The biaxial strain in the (0001) plane is sought at which Cd (hcp) has a strain normal to the plane of 1.425 % within 0.400 %. Each run is a MACE-MPA-0 calculation in MACE 0.3.16. Runs can be performed at -2, -1, +1 and +2 % and at no other setting.

At +2 %, the first result is −5.363 %.

The current value is too low. It is known that a crystal that is stretched in a plane usually gets thinner across it, so the search moves to −1 % and obtains 1.620 %.

The result is within the tolerance, so the search stops here, after two runs.